On the biaxial strain in the (10-10) plane required for a given band gap in GaInCu2O4 (P-3m1)

Using VASP and PBE, a series of runs was performed on GaInCu2O4 (P-3m1) to locate the biaxial strain in the (10-10) plane at which its band gap equals 0.17 eV within 0.01 eV. The available settings are limited to -2, -1, 0, +1 and +2 %.

At 0 %, the initial calculation yields 0.33 eV. Being above the target, the first value does not by itself indicate how to proceed, so +1 % is tried next and gives 0.25 eV. From a linear estimate based on the last two runs, about +2.0 % is expected to give the target. The calculation is therefore run at +2 % and returns 0.17 eV. This agrees with the target of 0.17 eV within the tolerance, and the search ends after three runs.